For Cs2Au2Br5Cl (Fmm2), the biaxial strain in the (001) plane is varied until the mean nearest-neighbour distance comes within 0.0008 Å of 2.7421 Å, with each setting calculated in UPET 0.3.1 at the PET-OMat-S level. Runs are possible at the following settings only: -3, -1.5, 0, +1.5 and +3 %.

The first run is made at +3 % and gives 2.7590 Å. Because stretching a crystal usually moves its atoms apart and the current value is too high, 0 % is chosen for the next run. It yields 2.7494 Å.

The last step went in the right direction but not far enough, so the next run is made further on, at -1.5 %. It gives 2.7453 Å. A linear estimate places the target at about -2.7 %. Since -3 % is the nearest setting available, the next run is made there, with a result of 2.7425 Å. The search therefore ends, the target of 2.7421 Å having been reached within the tolerance after four runs.

For reference, all runs are tabulated below in order of execution.

| strain (%) | mean nearest-neighbour distance (Å) |
|---|---|
| 3 | 2.7590 |
| 0 | 2.7494 |
| -1.5 | 2.7453 |
| -3 | 2.7425 |